The question addressed here is which share of Ta replaced by Nb yields a band gap of 2.70 eV for Ta2O5 (Cm), within 0.02 eV. It is answered by PBEsol calculations in CP2K. The structures used here were obtained from a previous relaxation with r2SCAN. Runs can be carried out at 0, 33.3, 66.7, 83.3 and 100 % and at no other settings.

A first run at 100 % gives 2.51 eV. A value that was too low was obtained at the extreme setting used first, so that only one side of the range was left to be searched. The calculation with 83.3 % gave 2.62 eV. A straight line through the last two results reaches the target at about 71 %. The nearest available setting, 66.7 %, gives 2.69 eV. Since the deviation from 2.70 eV is within the tolerance, this setting was accepted and the search was terminated after three runs.